## Locating the biaxial strain in the (001) plane at which Zr2Zn5Pd5 (Cm) attains a given density

Using PET-OMat-S in UPET 0.3.1, we determined the biaxial strain in the (001) plane required for the density of Zr2Zn5Pd5 (Cm) to equal 8.79 g/cm³ within 0.01 g/cm³. Runs are available at -1.6, -0.8, 0 and +0.8 % and at no other settings.

The search started at +0.8 %, where the value obtained was 8.72 g/cm³. The next setting, 0 %, was selected on physical grounds: the value so far was too low, and stretching a crystal usually lowers its density. This run gave 8.78 g/cm³. With this value inside the tolerance, the search was concluded.